# Searching crystals that contain hafnium for a wanted elastic constant C44

The question here is which of 9 crystals that contain hafnium reaches an elastic constant C44 of 185 GPa, give or take 4 GPa. We calculated the elastic constant C44 one candidate at a time, using PET-MAD-S 1.6 in UPET.

Earlier calculations give us the volume per atom of each candidate, listed in the following table.

```
candidate           volume per atom (Å³)
HfMoCN (P3m1)                      10.83
Ba2ZrHfO6 (P4/mmm)                 14.70
Hf2GeN4 (I-42d)                    12.56
Zr3HfCN3 (R3m)                     12.29
Hf2TaNbN4 (P3m1)                   11.04
HfPt4Ge (P-6m2)                    16.28
HfMo2N3 (P-6m2)                    10.64
Hf2VN3 (P-3m1)                     10.68
Zr3HfN4 (P-6m2)                    11.90
```

Previous results for crystals that contain hafnium suggest that the volume per atom and the elastic constant C44 tend to move in opposite directions: a larger volume per atom mostly means a lower elastic constant C44. We let this guide our choice.

We started with HfMo2N3, which gives 223 GPa.

The value is above the target, so we picked Zr3HfN4, which has a larger volume per atom (11.90 Å³). Its result is 144 GPa.

From a straight line through the last two results, the target lies at a volume per atom of about 11.25 Å³. The nearest candidate left is Hf2TaNbN4, with 11.04 Å³, giving 169 GPa.

The result is too low. Hf2VN3, with a volume per atom of 10.68 Å³, is a candidate with a smaller volume per atom, and it gives 182 GPa.

That is close enough, so this is the one.